I looked for the share of N replaced by C at which GaAlN2 (R-3m) has a lattice parameter c of 14.686 Å, within 0.070 Å. The runs used PBE in VASP 6.6.1. The calculations can only be done at 0, 7.14, 12.5 and 25 %, so those are the values to pick from.

The first run, at 25 %, gave 14.913 Å. My first run was at an end of the range. The value came out too high. That leaves settings on one side only, so I moved to 12.5 %. It gives 14.542 Å. No setting hits the target. 12.5 % and 25 % sit next to each other, and 14.686 Å falls between their results. Neither is close enough. The best is 12.5 % at 14.542 Å. Linear interpolation puts the target at about 17.4 %.